### Setting the band gap of Mo2Se3S (P3m1) through the strain along [0001] under uniaxial stress

The target is a band gap of 0.63 eV for Mo2Se3S (P3m1), with a tolerance of 0.01 eV. The strain along [0001] under uniaxial stress is varied between runs, each calculated with PBEsol in Quantum ESPRESSO 7.5. The structures used here are those obtained earlier by relaxation with PBE+D3(BJ). At settings other than 0, +1.2, +2.4 and +3.6 %, no runs could be done.

At 0 %, the first calculation yields 0.44 eV.

The first run was made at one end of the available range of settings, and its value was too low. Only settings on one side therefore remain, and the next run, at +2.4 %, gives 0.57 eV.

A straight line fitted through the two latest points meets the target near +3.5 %. The closest setting available, +3.6 %, yields 0.63 eV.

The result therefore agrees with the target of 0.63 eV within the tolerance, and no further run is needed.